At what biaxial strain in its plane does the mean nearest-neighbour distance of Sb2Te2Se (single layer) reach 2.9625 Å, to within 0.0007 Å? We answer this with calculations using PBEsol in GPAW 26.7.0. The runs are restricted to -0.5, 0, +0.5 and +1 %, and no other settings can be used.

At +1 %, the first calculation gives 2.9723 Å.

The value so far is too high. Since stretching a crystal usually moves its atoms apart, the next setting should be 0 %, which gives 2.9630 Å.

The target of 2.9625 Å is met within the tolerance, and the search ends here.